Task: among 15 films with (111) faces, find one with a work function of 3.78 eV ± 0.08 eV. Each candidate is calculated separately with r2SCAN in the unnamed plane-wave code.

Previous calculations provide the mean nearest-neighbour distance for each candidate, shown in the table.

```
candidate        crystal structure                     film  mean nearest-neighbour distance (Å)
LaPd3(111)              Cu3Au type                    4.9 Å                               2.8286
Ti2Co3Pt15(111)                  –  11 Å, Ti at the surface                               2.6840
In(111)                          –   9 Å, In at the surface                               3.1892
CoSi2(111)                fluorite                   15.3 Å                               2.2880
GdPt3(111)                       –   9 Å, Gd at the surface                               2.8499
PdTe2(111)                    Pa-3                   11.4 Å                               2.6871
Cu(111)                        fcc                   10.3 Å                               2.5146
Ac3La(111)              Cu3Au type                   15.7 Å                               3.8028
Ag(111)                          –  12 Å, Ag at the surface                               2.8666
Fe2Co3Pt15(111)                  –  11 Å, Fe at the surface                               2.6858
Cu3Pt(111)              Cu3Au type                   10.8 Å                               2.5794
Ir(111)                        fcc                   13.3 Å                               2.6882
Th3Y(111)               Cu3Au type                    8.6 Å                               3.4905
YB6(111)                     Pm-3m                    7.0 Å                               1.7962
TaCo3(111)              Cu3Au type                   10.4 Å                               2.4949
```

In earlier results for films with (111) faces, mean nearest-neighbour distances and work functions mostly move in opposite directions: a larger mean nearest-neighbour distance, a smaller work function. The selection follows this trend.

The first candidate is PdTe2(111), with a work function of 5.14 eV. The result is above the target. We move to a larger mean nearest-neighbour distance and take Th3Y(111) (3.4905 Å), which gives 3.67 eV. Since that is too low, In(111), with a smaller mean nearest-neighbour distance of 3.1892 Å, is next. Result: 4.06 eV. Outcome after three runs: no hit. The expected range for the mean nearest-neighbour distance is 3.1892 Å to 3.4905 Å, and no candidate left untried lies in it. The value for Th3Y(111) came closest, at 3.67 eV.